### Finding a crystal with a given minimum direct gap among crystals that contain hydrogen

Our task is to find a crystal. It should have a minimum direct gap of 2.10 eV, within 0.06 eV. The candidates are 12 crystals that contain hydrogen, and we calculate them one by one with vdW-DF-cx in SIESTA 5.4.2. Here is a table of the formation energy for all candidates. The values come from earlier calculations.

```
candidate         structure  formation energy (eV/atom)
Sc2H2C                I-4m2                     -0.2992
BaLiH3     cubic perovskite                     -0.6935
KBaH3      cubic perovskite                     -0.2566
Ca2PH                  P3m1                     -0.9058
In2H2C                I-4m2                      0.7422
Sr2PH                  P3m1                     -0.9144
Lu2H2C                I-4m2                     -0.2003
Y2H2C                 I-4m2                     -0.2385
BaAlSiH                P3m1                     -0.5845
KAl2TlH8               Cmmm                     -0.1210
CaH2O2                P-3m1                     -2.0216
Sc2H3Br3                R32                     -1.3499
```

The formation energy is a good guide here. For crystals that contain hydrogen, earlier results show that a higher formation energy mostly means a smaller minimum direct gap. We choose candidates with this in mind.

Our first choice is BaAlSiH. For it we obtain 1.20 eV.

The result is below what we want. We turn to Sc2H3Br3, which has a lower formation energy of -1.3499 eV/atom. Its calculation gives 2.06 eV.

So this crystal matches the target of 2.10 eV. We can stop the search now.